The task was to find which of 8 crystals of three elements had an effective electron mass of 0.322 mₑ, within 0.010 mₑ. The effective electron mass was calculated with PW91 in FLEUR for one candidate at a time. The crystal structures had been relaxed beforehand with LDA. Before the search began, we collected the band gap of each candidate from earlier calculations, as shown in the table.

| candidate | band gap (eV) |
|---|---|
| TiPbO4 (Cmmm) | 0.932 |
| AlAgO2 (R-3m) | 1.111 |
| LiGaO2 (P4/mmm) | 1.549 |
| Al3AsP2 (P3m1) | 1.335 |
| La2I3Br3 (Amm2) | 1.779 |
| KMgSb (P4/nmm) | 1.362 |
| LiAlO2 (R-3m) | 6.846 |
| NaAlO2 (R-3m) | 5.398 |

For crystals of three elements, earlier results had shown that the band gap and the effective electron mass mostly rose together, with a larger band gap giving a larger effective electron mass. We relied on this when choosing. We started with TiPbO4, which gave 0.293 mₑ. That was too low, so a crystal with a larger band gap came next: AlAgO2, whose band gap was 1.111 eV. It gave 0.318 mₑ. This crystal met the requirement, and no further candidates were checked.